Calculations with rVV10 in the unnamed plane-wave code are used to establish the biaxial strain in the (110) plane that gives PbO (P4/nmm) a band gap of 1.16 eV, to within 0.02 eV. No settings other than -1.5, 0, +1.5 and +3 % are available for runs.

The first run, at 0 %, gives 1.20 eV.

This is too high. Since one run does not show which direction to take, a second run is made at -1.5 %, giving 1.09 eV. Between the neighbouring settings -1.5 % and 0 % no further setting is available, and the target of 1.16 eV falls between their results. Neither result is within the tolerance. The best approximation is 1.20 eV, obtained at 0 %. By interpolation along a straight line, the target would be reached at about -0.5 %.